Search of crystals that contain tantalum for a specified value of maximum zone-centre phonon frequency without LO shift

Among 13 crystals that contain tantalum, which one has a maximum zone-centre phonon frequency without LO shift of 183.48 cm⁻¹, to within 20.00 cm⁻¹? Candidates are calculated one after the other with SevenNet-l3i5 in SevenNet. The table below lists the previously calculated mean nearest-neighbour distance for each of the candidates.

```
candidate      structure  mean nearest-neighbour distance (Å)
Ta2NbC3             C2/m                                2.236
LaTaGe2O6         P4/mmm                                2.172
LuTaO4             P-4m2                                2.088
TaNbN2             P-3m1                                2.245
TaReSb2O8            I-4                                1.969
Ta2Sn2Pb4O13        Imm2                                2.091
TaMoC2             P-6m2                                2.227
Li2HfTa             Pmm2                                2.809
MgTaInC            P-6m2                                2.428
Ti2TaVC4            C2/m                                2.139
Ta2NbTl3B2O12       Amm2                                1.873
TaNb2W             F-43m                                2.846
TaTlPb2O6          Fm-3m                                2.208
```

Previous calculations on crystals that contain tantalum show a tendency for the maximum zone-centre phonon frequency without LO shift to be lower when the mean nearest-neighbour distance is larger. This tendency informs the choice of the next candidate.

1. Starting with TaMoC2, the result obtained is 640.60 cm⁻¹.
2. Being above the target, this result points to a crystal with a larger mean nearest-neighbour distance. Li2HfTa, whose mean nearest-neighbour distance is 2.809 Å, gives 424.68 cm⁻¹.
3. This is too high, so a crystal with a larger mean nearest-neighbour distance is chosen next: TaNb2W, with a mean nearest-neighbour distance of 2.846 Å. It gives 186.66 cm⁻¹.

The value agrees with the target of 183.48 cm⁻¹ within the tolerance, so this crystal is the one being looked for.